Search among 15 crystals of three elements for an effective hole mass of 1.46 mₑ, within 0.09 mₑ. Each effective hole mass is calculated separately, with SCAN in VASP. The crystal structures were relaxed beforehand with a different method, PBEsol.

From earlier calculations, the minimum direct gap is known for every candidate. It is listed below.

| candidate | minimum direct gap (eV) |
|---|---|
| HfGeO4 (Pmmn) | 1.62 |
| Y2Ge2Te5 (P-3m1) | 0.93 |
| ZrSiC2 (R3m) | 1.29 |
| KAgTe (P4/nmm) | 1.15 |
| LiNO3 (R-3c) | 3.85 |
| SiGeO4 (P6_3) | 5.06 |
| B2PN (P3m1) | 1.11 |
| SrIn2P2 (P6_3/mmc) | 0.73 |
| Ga2CdTe4 (I-4) | 1.42 |
| AlGaSe3 (Cm) | 1.29 |
| Sr2Nb2O7 (Cmc2_1) | 3.22 |
| YInN2 (R-3m) | 2.40 |
| Mg2SnO4 (P-3m1) | 2.55 |
| NaLiS2 (P6_3/mmc) | 1.31 |
| TiMnO3 (R-3) | 1.76 |

For crystals of three elements, a larger minimum direct gap mostly goes with a larger effective hole mass. We use this to pick the next candidate. First candidate: LiNO3, giving 3.64 mₑ. Too high. Next comes a crystal with a smaller minimum direct gap, KAgTe (1.15 eV). Result: 0.38 mₑ. By a linear estimate the target lies at a minimum direct gap near 2.04 eV. Among those left, TiMnO3 is closest (1.76 eV). Its result: 2.56 mₑ. Draw a straight line through the last two results. The target falls at a minimum direct gap of roughly 1.45 eV. Next: Ga2CdTe4, with 1.42 eV. It gives 0.22 mₑ. The last two results define a straight line. It meets the target near a minimum direct gap of 1.60 eV. Closest left: HfGeO4, at 1.62 eV, giving 1.45 mₑ. The result is within the tolerance. The search ends with this crystal.